Target: a lattice parameter c of 9.3110 Å for CaTi2PbSO5 (Amm2), within 0.0300 Å. The setting varied is pressure, and each run uses PET-OMat-S in UPET 0.3.1. Only the following settings can be calculated: 0, 2.5, 5 and 10 GPa.

First run: 9.5864 Å at 0 GPa. So far the value is too high. It is known that pressure usually shortens the lattice parameters. Accordingly, 5 GPa is tried next and gives 9.3237 Å. This is within the tolerance, so the search ends.